Looking through crystals that contain indium for a target transverse speed of sound

Here is how I searched the 10 crystals that contain indium for one with a transverse speed of sound of 1.69 km/s, to within 0.08 km/s. Each transverse speed of sound was calculated separately with PBEsol in the unnamed plane-wave code.

The table below lists the volume per atom of each candidate, taken from earlier calculations.

```
candidate          volume per atom (Å³)
Al2In2SbP3 (Amm2)                  24.8
GaIn2N3 (Imm2)                     14.0
InAlN2 (P-4m2)                     12.8
YSc3InN5 (Imm2)                    12.1
KInSe2 (R-3m)                      26.8
Mg2InAgS4 (I-42m)                  23.2
In2Se2S (P1)                       27.4
ScIn5N6 (P31m)                     15.2
AlInBi2 (Amm2)                     27.2
Ta3In (P4/mmm)                     18.4
```

In earlier results for crystals that contain indium, the ones with a larger volume per atom mostly have a lower transverse speed of sound, so I picked candidates with that in mind.

1. The first candidate was GaIn2N3, with a transverse speed of sound of 3.12 km/s.
2. Since the result was above the target, I moved to Mg2InAgS4, with a larger volume per atom of 23.2 Å³, and got 2.16 km/s.
3. That is too high, so next I took a crystal with a larger volume per atom: AlInBi2, whose volume per atom is 27.2 Å³. It gave 1.70 km/s.

That matches 1.69 km/s, so this crystal is the one the search was after.